Using PET-OMat-S in UPET 0.3.1, we calculate the change in volume per atom of candidates from a set of 10 yttrium-doped crystals that contain oxygen, one at a time, until one lies within 0.1 % of -0.5 %. The table below lists the distance to the site's neighbours of each candidate, taken from earlier calculations.

<table>
<tr><th>candidate</th><th>crystal structure</th><th>defect</th><th>mean distance to neighbours (Å)</th></tr>
<tr><td>GdBi2IO4</td><td>P4/mmm</td><td>Y-doped, cell of 32 atoms</td><td>2.408</td></tr>
<tr><td>ScAlO3</td><td>Pnma</td><td>Y-doped, cell of 40 atoms</td><td>2.366</td></tr>
<tr><td>CaO</td><td>I4/mmm</td><td>Y-doped, +3% biaxial strain in the (001) plane, cell of 32 atoms</td><td>2.356</td></tr>
<tr><td>ZrHf3O8</td><td>Amm2</td><td>Y-doped, cell of 24 atoms</td><td>2.264</td></tr>
<tr><td>Bi2SeO2</td><td>I4/mmm</td><td>Y-doped, cell of 25 atoms</td><td>2.279</td></tr>
<tr><td>Zr4HfO10</td><td>I4/m</td><td>Y-doped, cell of 60 atoms</td><td>2.313</td></tr>
<tr><td>ZnO</td><td>wurtzite</td><td>Y-doped, cell of 36 atoms</td><td>2.150</td></tr>
<tr><td>LaTiNO2</td><td>I2_12_12_1</td><td>Y-doped, cell of 30 atoms</td><td>2.359</td></tr>
<tr><td>BaSrZrTiO6</td><td>I-4</td><td>Y-doped, cell of 40 atoms</td><td>2.222</td></tr>
<tr><td>Al2SiO5</td><td>Pnma</td><td>Y-doped, cell of 32 atoms</td><td>2.197</td></tr>
</table>

For yttrium-doped crystals that contain oxygen, earlier results suggest that the distance to the site's neighbours and the change in volume per atom move in opposite directions: a larger distance to the site's neighbours mostly means a smaller change in volume per atom. The choice of candidate follows this rule.

Our first candidate, Y-doped ScAlO3, gives a change in volume per atom of 1.3 %. Since the result is too high, the next candidate should have a larger distance to the site's neighbours. We take Y-doped GdBi2IO4 (2.408 Å) and get -0.4 %. With this result, the crystal we were after has been found.